### The bulk modulus of elemental crystals and the search for a target value

To find the crystal among 9 elemental crystals whose bulk modulus is 288.0 GPa, within 10.0 GPa, the candidates were calculated one by one with CP2K 2026.2 at the PBEsol level. The volume per atom of each candidate is already known from earlier calculations and is listed in the table below.

```
candidate    volume per atom (Å³)
Zr (fcc)                     22.7
Fe (hcp)                      9.9
Ta (bcc)                     17.7
Pt (fcc)                     15.1
Cd (hcp)                     21.4
Fe (fcc)                      9.9
Zr (P6/mmm)                  22.6
Rh (fcc)                     13.6
As (Pm-3m)                   20.1
```

Earlier results for elemental crystals show that those with a larger volume per atom mostly have a lower bulk modulus, and this trend was used to guide the choice of candidates. The search begins with Zr (P6/mmm), for which the calculation gives 101.4 GPa. This is too low, so the next candidate should have a smaller volume per atom: Pt, with a volume per atom of 15.1 Å³, which gives 294.3 GPa. That is within the tolerance, which identifies this crystal as the one being searched for.